**Finding the strain along [100] under uniaxial stress that gives B3PN2 (Imm2) a chosen transverse strain**

The question here is which strain along [100] under uniaxial stress brings the transverse strain of B3PN2 (Imm2) to -0.10 % within 0.02 %. It is answered with r2SCAN calculations in VASP. At settings other than -1.6, -0.8, +0.8 and +1.6 %, no runs could be done.

At -1.6 %, the first calculation gives 0.17 %. Up to this point the value was too high. It is known that a crystal that is stretched in one direction usually shrinks across it, so the search moved to -0.8 % and obtained 0.09 %. A straight line through the last two runs reaches the target at about +1.10 %. The nearest available setting is +0.8 %, which gives -0.09 %. This is within the tolerance, so the search ended after three runs.

All of these runs are collected in the following table in the order they were carried out.

```
strain (%)  transverse strain (%)
-1.6                         0.17
-0.8                         0.09
0.8                         -0.09
```